### Finding the biaxial strain in the (001) plane that gives Cu2AuSn3 (Cm) a chosen mean nearest-neighbour distance

Let's find the biaxial strain in the (001) plane at which the mean nearest-neighbour distance of Cu2AuSn3 (Cm) hits 2.641 Å, within 0.001 Å. We use the unnamed code with PBE for each run. Keep in mind that runs are possible only at -1.5, -0.75, 0, +0.75 and +1.5 %, and at no other setting.

We begin at 0 %, which gives 2.646 Å. Here the physics tells us where to go: stretching a crystal usually moves its atoms apart. Our value is too high, so we step to -1.5 % and get 2.634 Å.

Putting a straight line through the last two results puts the target at roughly -0.62 %. The closest setting is -0.75 %, and there we get 2.641 Å. Close enough, so no further runs are needed.